## Picking a crystal with a given mean nearest-neighbour distance from crystals of three elements

Which of these 9 crystals of three elements reaches a mean nearest-neighbour distance of 3.1570 Å (within 0.0300 Å)? We check one candidate after another with rev-vdW-DF2 calculations in CP2K 2026.2.

Here are the candidates with their known mean atomic mass:

```
candidate         mean atomic mass (u)
Sn2TeSe (P4/mmm)                   111
AlGa2N3 (P-3m1)                     35
SnSeS (P3m1)                        77
AlInP2 (P-4m2)                      51
PtWTe4 (P2/m)                      148
Sc2Ge2Te5 (R3m)                     97
GeSnSe2 (Pmn2_1)                    87
Ta4WN5 (P-6m2)                      98
TiSiC2 (P-6m2)                      25
```

In earlier results for crystals of three elements, the crystals with a larger mean nearest-neighbour distance were mostly the ones with a higher mean atomic mass, so we use the mean atomic mass to guide the search. Our first calculation is for AlInP2. The result is 2.4367 Å. Too low, so the next candidate should have a higher mean atomic mass. We take Sn2TeSe (111 u) and get 3.1452 Å. This is close enough to the target of 3.1570 Å, so the search ends with this crystal after two runs.